# Volume per atom of MnNiPdPt (Pmmm) as a function of pressure

For MnNiPdPt (Pmmm), which pressure gives a volume per atom of 13.24 Å³, within 0.07 Å³? Each run is a PET-OMat-S calculation in UPET. Runs can be made only at 0, 4, 8 and 16 GPa. Settings in between cannot be run.

First run: 16 GPa, giving 12.49 Å³.

Because pressure lowers the volume per atom and the current value is too low, the next setting to try is 4 GPa. This yields 13.54 Å³.

From the last two runs, a straight line puts the target at about 7.4 GPa. At 8 GPa the value is 13.21 Å³.

The tolerance is met. The search stops here.